We look for the pressure at which the lattice parameter c of VReSe4 (P-6m2) reaches 12.36 Å, within 0.02 Å, and answer this with rev-vdW-DF2 calculations in VASP 6.6.1. At present the workflow accepts just the settings 0, 1.5, 3, 4.5 and 6 GPa.

We begin with a run at 4.5 GPa, which gives 11.96 Å. The last run leaves the value too low. It is known that pressure usually shortens the lattice parameters. Accordingly, the next run takes 1.5 GPa, giving 12.16 Å.

A linear estimate from the last two runs puts the target near −1.5 GPa. We run the nearest available setting, 0 GPa, and get 12.35 Å. That meets the tolerance, and the search for 12.36 Å ends here.